An electron affinity of 3.9 eV, within 0.1 eV, is sought among 14 films that contain carbon. Candidates are calculated one after another with PBE in GPAW. The crystal structures had been relaxed with PBEsol before these calculations. The table lists the candidates with their band gap. The values come from earlier calculations.

```
candidate,crystal structure,film,band gap (eV)
SiC(10-10),P6_3mc,"10.7 Å, H-capped",2.56
SiGePbC(11-20),R3m,3.8 Å,0.84
Si3GeC2(100),Imm2,8.0 Å,0.22
Si5C(100),I-4m2,"3.6 Å, H-capped",1.00
Si3Ge2C(11-20),P3m1,3.6 Å,0.52
Li2CO3(001),C2/c,5.6 Å,4.98
Si2GeC(11-20),R3m,3.5 Å,0.87
AlInCO(11-20),P3m1,3.4 Å,0.51
Ge2Sn3C(11-20),P3m1,4.1 Å,0.44
TiC(110),zinc blende,6.7 Å,0.33
TiSiC2(11-20),P3m1,9.7 Å,0.94
Al5GaSeC3S2(10-10),–,"10 Å, Ga at the surface",1.48
CO2(001),P4_12_12,5.6 Å,5.39
BC2N(110),P222_1,10.2 Å,0.33
```

In films that contain carbon, the band gap and the electron affinity mostly move in opposite directions, as earlier results show. Those with a larger band gap thus tend to have a smaller electron affinity. This guided the search. The search begins with Si5C(100), which gives 3.3 eV. The value is too low. The search moves to a smaller band gap. Si3GeC2(100), with 0.22 eV, gives 4.9 eV. By a linear estimate, the target lies at a band gap of about 0.71 eV. The nearest candidate left is SiGePbC(11-20) (0.84 eV). It gives 3.9 eV. The crystal meets the condition. The search took three runs.